### Finding a crystal with a chosen band gap among crystals with the zinc-blende structure

The goal is to find which of 10 crystals with the zinc-blende structure has a band gap of 0.669 eV, within 0.100 eV. The band gap is calculated with PBE in GPAW 26.7.0, one candidate at a time. These calculations start from structures that had already been relaxed with LDA. The table below shows the known mean atomic mass of each candidate.

```
candidate,mean atomic mass (u)
ZnS,48.72
CdO,64.20
InP,72.90
InSb,118.29
ZrN,52.62
GaP,50.35
CdSe,95.69
BiSb,165.37
GaN,41.87
MgO,20.15
```

The choice of candidate follows earlier results. For crystals with the zinc-blende structure, the band gap mostly falls as the mean atomic mass rises. First, MgO is calculated. The result is 3.824 eV. This is too high. The next choice is InSb, which has a higher mean atomic mass of 118.29 u. Its result is 0.000 eV. From the last two results, a straight line points to a mean atomic mass near 101.12 u. Among those left, CdSe has the closest value, 95.69 u. The calculation gives 0.704 eV. The target of 0.669 eV is met within the tolerance. The search over crystals took three runs.